This memo sets out a search for the share of Cd replaced by Hg giving Cd5Te4Se (I-4) a density of 7.62 g/cm³ within 0.10 g/cm³, using Stillinger-Weber calculations in LAMMPS. Only the settings 0, 20, 60, 80 and 100 % are available for calculation.

We began at 20 %, which gives 6.31 g/cm³. This is too low, and a single run does not show which way to go, so a second run was made at 0 %. It gives 5.86 g/cm³.

The last two runs, joined by a straight line, point to about 78 %. The run at 80 %, the nearest available, gives 7.68 g/cm³. This is within tolerance of the target, so the search ends after three runs.